**Search for a specified minimum direct gap in crystals that contain nitrogen**

Using WC in SIESTA, we calculate the minimum direct gap of 12 crystals that contain nitrogen one by one until a value of 1.85 eV, within 0.09 eV, is found. Structural relaxation had been carried out with PBEsol before the present calculations. Below, each candidate is listed with its known mean atomic mass.

```
candidate,structure,mean atomic mass (u)
MgSiN2,Pna2_1,20
TaNbN2,Pc,75
Si2GeSn3N8,Imm2,43
Si3Ge3N8,C2,30
YInB2N4,P2/m,35
Sc3Ga2N5,C2/m,34
AlGa7N8,P3m1,39
ScAl4BN6,P3m1,21
GaN,zinc blende,42
CaSbCN,R3m,47
GaN,wurtzite,42
YScAlN3,Imm2,34
```

The choice of candidates follows a trend from earlier results for crystals that contain nitrogen: a higher mean atomic mass mostly comes with a smaller minimum direct gap. As the first candidate, MgSiN2 has a minimum direct gap of 4.58 eV. The value is too high. We therefore turn to CaSbCN, whose mean atomic mass is higher at 47 u, and obtain 0.68 eV. From the last two results, a linear estimate suggests a mean atomic mass of about 39 u. Among the remaining crystals, AlGa7N8 (39 u) is closest, and its value is 2.12 eV. This is above the target, so a crystal with a higher mean atomic mass is next: GaN (zinc blende), with 42 u. It gives 1.81 eV. It is the crystal that was looked for, and the search ends here.